The aim here is to find the share of Ge replaced by Pb at which the lattice parameter a of GeSe (single layer) reaches 4.1185 Å, within 0.0200 Å. The calculations use PET-OMAD-S in UPET 0.3.1. The settings available for the runs were 0, 25, 62.5, 75 and 100 %, and no others.

At 25 %, the first calculation gives 3.9576 Å. The result falls short of the target, and one run gives no direction, so the next run is at 0 %. It gives 3.8839 Å. A linear estimate from the last two runs puts the target near 80 %, so we run at 75 %, the closest setting available, and get 4.1979 Å. A straight line through the last two runs reaches the target at about 56 %. The nearest available setting is 62.5 %, which gives 4.1250 Å. Since the result now agrees with the target within the tolerance, no further runs are needed.

To keep track of them, the runs are listed here in the same order in which they were done.

```
share replaced (%)   a (Å)
25                  3.9576
0                   3.8839
75                  4.1979
62.5                4.1250
```